### Target band gap in crystals of space group P1

Goal: find one of 9 crystals of space group P1 with a band gap of 0.79 eV, within 0.03 eV. Candidates are calculated one by one with rVV10 in VASP.

Below is the formation energy for each candidate. These values come from earlier calculations.

| candidate | formation energy (eV/atom) |
|---|---|
| ZnHg2S3 | -0.3458 |
| SbTeS2 | -0.1684 |
| Al3GaTe10 | -0.2751 |
| AlGa3Te10 | -0.2273 |
| AsTeS2 | -0.0986 |
| SnTeSe | -0.1929 |
| Si4Sn4Te9S3 | -0.2259 |
| Ge4Sn4Te9S3 | -0.1873 |
| Ge2SnPbF8 | -2.3626 |

Earlier results for crystals of space group P1 show that those with a higher formation energy mostly have a smaller band gap. This guides the choice.

First candidate: SnTeSe. Result: 0.00 eV. This falls short. The next candidate, ZnHg2S3, has a lower formation energy of -0.3458 eV/atom. Its result is 0.96 eV. A straight line through the last two results puts the target at a formation energy of about -0.3187 eV/atom. Among those left, Al3GaTe10 comes nearest (-0.2751 eV/atom). It gives 0.63 eV. After three runs, the search stopped without a hit. The expected range for the formation energy is -0.3458 eV/atom to -0.2751 eV/atom. This follows from the results and the rule used to pick candidates. No untried candidate is inside this range. The best result was 0.63 eV, for Al3GaTe10.